# Tuning the band gap of NaN3 (C2/m) by pressure

Problem: find the pressure at which the band gap of NaN3 (C2/m) reaches 5.39 eV within 0.02 eV. The band gap is calculated with HSE06@PBE in GPAW. Before the calculations reported here, each structure was relaxed using PBEsol. Runs can be performed at 0, 1.5, 3, 4.5 and 6 GPa, and at no other setting.

The first run, at 4.5 GPa, gives 5.64 eV. Result above target, direction unknown. Second run at 3 GPa: 5.53 eV. A straight line through the last two runs reaches the target at about 1.1 GPa. The nearest available setting is 1.5 GPa, which gives 5.38 eV. With this result the target of 5.39 eV is reached within the tolerance, and the search stops.